The aim was to find the pressure at which the minimum direct gap of Si5Ge (P3m1) reached 1.39 eV, within 0.01 eV. This was answered with PBEsol calculations in GPAW. The set of settings was fixed in advance at 0, 1, 2 and 3 GPa, so runs could be made at these values only.

The first run, at 0 GPa, gave 1.35 eV. After the first run at an extreme setting gave a value that was too low, the search was limited to settings on one side. The result for 1 GPa was 1.39 eV. This was within the tolerance, and the search ended after two runs.